Which share of As replaced by P gives Ga2In2Sb3As (Cm) a lattice parameter a of 14.4614 Å? We accept results within 0.0050 Å. The calculations use UPET with PET-MAD-S 1.6+D3(BJ). Only a fixed set of settings can be used. These are 0, 33.3, 66.7 and 100 %.

Our first calculation is at 0 %. It yields 14.5368 Å. The first run used the setting at one end of the range, and its result was too high. Only settings on one side remain. The next run uses 66.7 % and gives 14.4649 Å. The value matches 14.4614 Å within the tolerance, and no further run is needed.